The aim was a transverse strain of −0.47 % for FeAu7 (Fm-3m), within 0.09 %, by varying the strain along [110] under uniaxial stress. Calculations used EAM in LAMMPS. Only -2, -1, +1 and +2 % are available as settings for the runs.

The first run, at −1 %, gives 0.45 %.

The current result is too high. Because a crystal that is stretched in one direction usually shrinks across it, the search moved to +1 %, which gave −0.43 %.

The result is close enough to −0.47 %, so no further runs were needed.